Out of 12 crystals that contain tantalum, we wanted the one whose transverse speed of sound is 2.44 km/s, give or take 0.08 km/s. Each candidate was calculated in turn with PBEsol, using VASP 6.6.1.

The mean atomic mass of every candidate was known beforehand. Here it is:

| candidate | structure | mean atomic mass (u) |
|---|---|---|
| K2TaNbO6 | P4/mmm | 44.8 |
| BaTaAsO2 | P4/mmm | 85.0 |
| Ta2NbVC2 | P3m1 | 88.3 |
| Ta3MoN2 | P3m1 | 111.1 |
| TaNb2CN2 | P3m1 | 67.8 |
| RbLiTa2O6 | Fm-3m | 55.0 |
| Rb2KTaNb2O9 | P3m1 | 48.1 |
| Ta2VCN2 | P3m1 | 75.5 |
| Ta2Al3Ni | R-3m | 83.6 |
| TaW | CsCl type | 182.4 |
| Ta2VMo3 | P4/mmm | 116.8 |
| Ta2MoCN2 | Amm2 | 83.0 |

A helpful pattern from earlier work on crystals that contain tantalum is that those with a higher mean atomic mass mostly have a lower transverse speed of sound. We can use that to decide which candidate to try. The search begins with Ta2Al3Ni. Its transverse speed of sound is 3.63 km/s. That is too high, so the next candidate should have a higher mean atomic mass: Ta2VMo3, with a mean atomic mass of 116.8 u. It gives 2.48 km/s. That is close enough to 2.44 km/s, so the search stops with this crystal.